### Which biaxial strain in the (001) plane gives ScAl2GaN4 (P-42m) the band gap we want?

The task is to find the biaxial strain in the (001) plane at which ScAl2GaN4 (P-42m) has a band gap of 2.90 eV, within 0.01 eV. I use PBEsol in VASP for the calculations. Keep in mind that the calculations cover just 0, +1.2, +2.4 and +3.6 %. Values in between were not computed.

I begin with 0 %, which yields 2.96 eV.

Because the first setting was already the last one available in its direction, a value that is too high leaves me with one side to search. I pick +1.2 % and obtain 2.90 eV.

That is close enough to 2.90 eV, and the search ends.